### Volume per atom of Zr2HfNb2O10 (R-3m) as a function of biaxial strain in the (0001) plane

Target: a volume per atom of 10.844 Å³ for Zr2HfNb2O10 (R-3m), within 0.020 Å³. Setting varied: biaxial strain in the (0001) plane. Method: SevenNet-0 in SevenNet 0.13.0. The data set covers -2, -1, 0, +1 and +2 % and no other settings.

We start at −1 %. This gives 10.880 Å³.

The value so far is too high. Since stretching a crystal usually gives it more volume, the next run uses −2 %. It gives 10.805 Å³.

There is no setting within the tolerance. The target, 10.844 Å³, lies between the results for −2 % and −1 %. No other setting falls between these two. Of the two, −1 % is closer, with 10.880 Å³. A linear estimate for the target is about −1.5 %.